We look for the biaxial strain in the (001) plane at which the density of Na2Ni2CS (P4mm) reaches 3.415 g/cm³, within 0.005 g/cm³, using PBEsol in VASP. We can run at -2, -1, 0, +1 and +2 % only.

The first run, at 0 %, gives 3.359 g/cm³. The value so far is too low. Since stretching a crystal usually lowers its density, the next run uses -2 %, which gives 3.414 g/cm³. That is close enough to the target of 3.415 g/cm³, and the search stops here.